## Searching crystals of space group P-3m1 for a target maximum zone-centre phonon frequency without LO shift

Which of 14 crystals of space group P-3m1 has a maximum zone-centre phonon frequency without LO shift of 661.49 cm⁻¹, within 30.00 cm⁻¹? We calculate the maximum zone-centre phonon frequency without LO shift candidate by candidate with PBEsol in VASP 6.6.1.

Earlier calculations give the mean nearest-neighbour distance for every candidate, as the following table shows.

```
candidate,mean nearest-neighbour distance (Å)
KTlBr2,3.280
Zr2SN2,2.258
BaAl2C2,2.267
AlIn2N3,2.201
MgZnO2,2.116
AlIn2As3,2.727
Rb4PdPtC4,2.155
In3Au2,2.804
Nb4Al2CN,2.332
AlIn2P3,2.626
NaLi2H3,2.108
Sr2MgS3,2.824
CaAg2S2,2.634
CaMg2Sb2,2.920
```

Among crystals of space group P-3m1, a larger mean nearest-neighbour distance has mostly gone together with a lower maximum zone-centre phonon frequency without LO shift in earlier results, and the search makes use of this.

For AlIn2As3, the first candidate, we obtain a maximum zone-centre phonon frequency without LO shift of 228.25 cm⁻¹. Since the result is too low, we go to a smaller mean nearest-neighbour distance: Nb4Al2CN, at 2.332 Å, gives 661.29 cm⁻¹. With its value inside the tolerance around the target of 661.49 cm⁻¹, this crystal completes the search after two runs.